### Screening crystals that contain potassium by minimum direct gap

Among 12 crystals that contain potassium, we look for one with a minimum direct gap of 2.8 eV within 0.1 eV, calculating the minimum direct gap with r2SCAN in GPAW 26.7.0 for one candidate at a time. The table below lists the known mean atomic mass of every candidate.

| candidate | structure | mean atomic mass (u) |
|---|---|---|
| K6ZnSe4 | P6_3mc | 55.99 |
| KYHf2O6 | P4/mmm | 58.10 |
| KAg3Se2 | C2/m | 86.77 |
| K2SnI4BrCl | I4mm | 91.10 |
| KMgBiH6 | P3m1 | 30.94 |
| KPTeH2O3 | Cm | 30.96 |
| K2PtI6 | Fm-3m | 114.96 |
| KSn2Br5 | I4/mcm | 84.50 |
| KScHf2O6 | Pmm2 | 53.70 |
| KSn2I5 | I4/mcm | 113.88 |
| KSn2Cl5 | I4/mcm | 56.72 |
| KInSe2 | P-4m2 | 77.97 |

For crystals that contain potassium, earlier results link a higher mean atomic mass to a mostly smaller minimum direct gap, and the search relies on this link.

For the first candidate, KMgBiH6, the calculation yields 3.3 eV. The value exceeds the target, so we move to KPTeH2O3, whose mean atomic mass of 30.96 u is higher. It gives 3.6 eV. For KPTeH2O3, the result departs from the target despite the rule of thumb. The mean atomic mass alone does not determine the outcome. Since the result is too high, the next candidate has a higher mean atomic mass. We choose KScHf2O6 (53.70 u) and obtain 4.4 eV. The rule of thumb fails for KScHf2O6, whose result moves away from the target. Other factors besides the mean atomic mass play a part. Since the result is too high, the next candidate has a higher mean atomic mass. We choose KAg3Se2 (86.77 u) and obtain 0.4 eV. Drawing a straight line through the two latest results, we expect the target at a mean atomic mass of about 66.93 u. We take KYHf2O6, at 58.10 u the closest left, and obtain 4.0 eV. This is too high, so we turn to a crystal with a higher mean atomic mass: KSn2Br5, with 84.50 u, which gives 2.8 eV. The result matches the target within the tolerance, which identifies this crystal as the one sought.